# Matching a desired lattice parameter a among crystals of space group Pna2_1

The task is to pick out, among 8 crystals of space group Pna2_1, one with a lattice parameter a of 4.8825 Å, within 0.0300 Å. Each candidate is calculated in turn with CHGNet 0.3.0 in the chgnet package. The following table gives the known mean atomic mass for every candidate.

```
candidate  mean atomic mass (u)
ZnGeN2                       42
Sc2O3                        28
MgSiN2                       20
ZnSnN2                       53
Al2O3                        20
LiInSe2                      70
Ga2O3                        37
ZnSiN2                       30
```

Past results for crystals of space group Pna2_1 suggest that a higher mean atomic mass mostly comes with a larger lattice parameter a. The search leans on that tendency when picking candidates. The calculation begins with ZnSiN2 and returns 5.3009 Å. That is too high, so the next candidate should have a lower mean atomic mass: Al2O3, with 20 u. It gives 4.8891 Å. This result is close enough to the target of 4.8825 Å, which makes this crystal the one sought.